The objective was a Debye temperature of 705 K, within 10 K, from one of 10 crystals that contain carbon. Candidates were calculated one after another in MACE with MACE-MPA-0. From earlier calculations, the volume per atom was available for every candidate:

| candidate | volume per atom (Å³) |
|---|---|
| Zr5As3C2 (R-3m) | 17.161 |
| Zr2CO (R-3m) | 12.711 |
| Nb6CN2 (P-3m1) | 13.778 |
| TiVC2 (P4/mmm) | 9.484 |
| HfTa3NbC5 (Cm) | 11.992 |
| TiTaNbC3 (P3m1) | 10.921 |
| TaNb3C2N2 (R-3m) | 11.152 |
| Zr2CO (P4/mmm) | 12.572 |
| NbVCN (Pm) | 10.276 |
| Al2Os6C (P4/mmm) | 13.640 |

The candidates were ordered using a trend found in earlier results for crystals that contain carbon: those with a larger volume per atom mostly had a lower Debye temperature.

1. The initial candidate, Al2Os6C, yielded a Debye temperature of 291 K.
2. Since the value fell short of the target, TiVC2 was chosen for its smaller volume per atom of 9.484 Å³. The result was 940 K.
3. A linear estimate from the last two results placed the target near a volume per atom of 10.989 Å³. The closest remaining candidate, TiTaNbC3 at 10.921 Å³, returned 705 K.

This crystal matched the requirement, and the search ended after three runs.